Calculations with r2SCAN (unnamed code) were run on one candidate after the other to find which of 10 films with (10-10) faces has an electron affinity of 3.961 eV, with a tolerance of 0.060 eV. Structural relaxation had been carried out separately with PBE, prior to the calculations reported here.

From earlier calculations, the band gap is already known for every candidate. These values are collected below.

| candidate | crystal structure | film | band gap (eV) |
|---|---|---|---|
| Ge(10-10) | R-3 | 3.6 Å, H-capped | 2.4 |
| ZnS(10-10) | P6_3mc | 13.3 Å | 2.3 |
| CoF3(10-10) | R-3c | 7.4 Å | 1.0 |
| MgZn3CdCuO6(10-10) | – | 10 Å, Cu at the surface | 1.0 |
| Ga6Sb3AsP2(10-10) | P31m | 18.7 Å | 0.4 |
| MgZn3CdGeO6(10-10) | – | 10 Å, Ge at the surface | 1.6 |
| Zn4CdO5(10-10) | – | 14 Å, Cd at the surface | 0.8 |
| MgZn4O5(10-10) | – | 14 Å, Mg at the surface | 1.5 |
| AlGa5N6(10-10) | P31m | 4.8 Å | 1.7 |
| MgZn3Cd2O6(10-10) | – | 10 Å, Cd at the surface | 1.5 |

Since, for films with (10-10) faces, a larger band gap has mostly been found together with a smaller electron affinity, this trend served as a guide for the choice.

For MgZn3Cd2O6(10-10), the first candidate, the result is 4.471 eV. Too high. A crystal with a larger band gap is chosen, AlGa5N6(10-10) (1.7 eV), and gives 4.111 eV. The value lies above the target. The search therefore moves to ZnS(10-10), whose band gap of 2.3 eV is larger, and obtains 3.773 eV. No crystal meeting the criterion was found. Taken together, the computed results and the search rule place the required band gap between 1.7 eV and 2.3 eV, and none of the candidates not yet computed lies in this window. The nearest value obtained was 4.111 eV, for AlGa5N6(10-10).